Which of 11 crystals that contain zinc has a minimum direct gap of 0.71 eV, to within 0.10 eV? To answer this, candidates are calculated one after another with PBEsol in SIESTA. For each candidate, the mean nearest-neighbour distance is available from earlier calculations. The values are as follows.

```
candidate   structure  mean nearest-neighbour distance (Å)
CaZnC2O6          R-3                                1.487
MgZn3O4          Pmm2                                1.972
Zn2NCl         Pna2_1                                2.047
ZnAl2O4        spinel                                1.926
Mg3ZnO4        I4/mmm                                2.113
ZnPbS2             Cm                                2.420
Ca2ZnWO6         I4/m                                2.029
ZnCd3Se2S2       Cmm2                                2.465
MgZnO2           Pmmn                                2.112
ZnCd4Se5        I-4m2                                2.572
SrLaNbZnO6      F-43m                                2.138
```

Earlier results for crystals that contain zinc show that those with a larger mean nearest-neighbour distance mostly have a smaller minimum direct gap. This guides the choice of candidates. The search begins with MgZnO2, which gives 2.89 eV. The value is above the target. A larger mean nearest-neighbour distance is therefore sought, and ZnCd4Se5 (2.572 Å) is calculated next, giving 0.71 eV. Accordingly, this is the crystal sought, and the search is concluded.